# Memo: which of the crystals that contain magnesium meets the wanted minimum direct gap

This memo covers a search through 11 crystals that contain magnesium for a minimum direct gap of 2.1 eV, with a tolerance of 0.2 eV. I run HSE06 calculations in the unnamed plane-wave code on one candidate at a time. The crystal structures were relaxed beforehand with PBE.

The mean atomic mass of each candidate is known in advance, as listed here.

| candidate | structure | mean atomic mass (u) |
|---|---|---|
| Mg3Sb2 | Pn-3m | 63.3 |
| MgTiO3 | R-3 | 24.0 |
| Mg7HgSe2S6 | Cm | 45.1 |
| K2MgSnF6 | C2/m | 33.5 |
| MgAlInO4 | R3m | 32.9 |
| Mg3ZnO4 | P2/m | 25.3 |
| MgSeO4 | Cmcm | 27.9 |
| MgGe2TeO6 | Fm-3m | 39.3 |
| Mg2ZnCd4S7 | R-3m | 56.3 |
| MgHgTeSe | P3m1 | 107.9 |
| MgMnSe2 | Fd-3m | 59.3 |

Earlier results for crystals that contain magnesium show that those with a higher mean atomic mass mostly have a smaller minimum direct gap. This relation guides the choice among the candidates.

Starting with MgAlInO4, I obtain a minimum direct gap of 4.3 eV. Since the result is above the target, I picked a crystal with a higher mean atomic mass: MgMnSe2, at 59.3 u. It gives 2.1 eV. This crystal meets the criterion, so I stopped after two runs.